Question: at which pressure does the band gap of Ca2LiLaTi4O12 (I4/mmm) reach 1.96 eV, within 0.01 eV? I answer it with LDA calculations in Quantum ESPRESSO. My calculations are restricted to 0, 4, 8 and 16 GPa, so the answer has to come from those runs.

At 8 GPa the first run gives 1.98 eV.

Too high. With a single run I cannot tell the direction, so I make a second run at 4 GPa, which gives 1.96 eV.

Close enough to 1.96 eV. I stop the search after two runs.